For Si5Ge6Sn (C2), the strain along [010] under uniaxial stress giving a minimum direct gap of 0.387 eV within 0.007 eV is located with PBEsol calculations in VASP 6.6.1. Runs exist for 0, +1, +2 and +3 % and for no other setting.

Starting at 0 %, the result is 0.489 eV.

The first run used an extreme setting and gave a value above the target, so only settings on one side remain. The next is +2 %, which gives 0.391 eV.

This lies within tolerance, so the search stops after two runs.